For LaPd2As2 (I4/mmm), the biaxial strain in the (001) plane is to be found at which the volume per atom comes to 18.961 Å³, with a tolerance of 0.030 Å³. The runs are done with LDA in VASP. No settings other than -2, -1, 0, +1 and +2 % are accessible for the runs.

First, +1 % is tried. This gives 18.795 Å³.

Because stretching a crystal usually gives it more volume, a value that is too low indicates on which side the next setting should lie. The setting +2 % was taken and yielded 18.941 Å³.

This result is accepted, as it falls within the tolerance of the target. The search required two runs.